Exercise: at which pressure does the band gap of AlB3N4 (Pmm2) reach 1.96 eV, within 0.02 eV? We answer this with PBE+D3(BJ) calculations in VASP. Consider only 0, 1, 2, 3 and 4 GPa, since runs at any other setting are not possible here.

We begin at 0 GPa and obtain 2.29 eV. The first value is too high, and it was obtained at an end of the range. Only one direction is left. Setting 2 GPa gives 2.04 eV. The line through the two most recent results meets the target at roughly 2.6 GPa. Rounded to an available setting, this is 3 GPa, giving 1.95 eV. The value is accepted. In total, three runs were made.